## Screening crystals of three elements for a wanted value of the volume per atom

Out of 11 crystals of three elements we seek one whose volume per atom is 15.3 Å³ to within 0.3 Å³, computing the volume per atom for one candidate at a time with PBE in VASP 6.6.1.

The table gives the known mean atomic mass of all candidates.

```
candidate,structure,mean atomic mass (u)
Ca4Mn5P5,Amm2,42
GaAlN2,Pmm2,31
NiPd2Sb,Pmma,98
Ti2NiB2,Cmcm,35
K4GaNi8,C2/m,54
Ba2GeO4,I4/mmm,59
ErNi4As12,Im-3,77
HfGeO4,P2_1/c,53
LaMnSn2,Cmcm,108
Nb5V2Ni6,R-3m,71
Ni3PtSi8,P4/mmm,50
```

For crystals of three elements, earlier results suggest that the mean atomic mass and the volume per atom mostly rise together. Candidates with a higher mean atomic mass are therefore expected to have a larger volume per atom.

The first run is for ErNi4As12 and gives 18.0 Å³.

Because the last result exceeds the target, Ba2GeO4 is taken next for its lower mean atomic mass of 59 u. Its result is 15.5 Å³.

The result matches the target of 15.3 Å³ within the tolerance, and this crystal is the one sought. The search ends after two runs.